At which pressure does CoPtO2 (R-3m) attain a lattice parameter a of 2.822 Å, to within 0.001 Å? This was determined from r2SCAN calculations performed with the unnamed plane-wave code. Calculations are available only at the following settings: 0, 1.5, 3 and 4.5 GPa.

The first setting, 3 GPa, gives a value of 2.809 Å. Because pressure usually shortens the lattice parameters, a value that is too low indicates on which side the target lies. The next run was therefore made at 0 GPa and yielded 2.822 Å. With the target of 2.822 Å reproduced within the tolerance, the search is complete.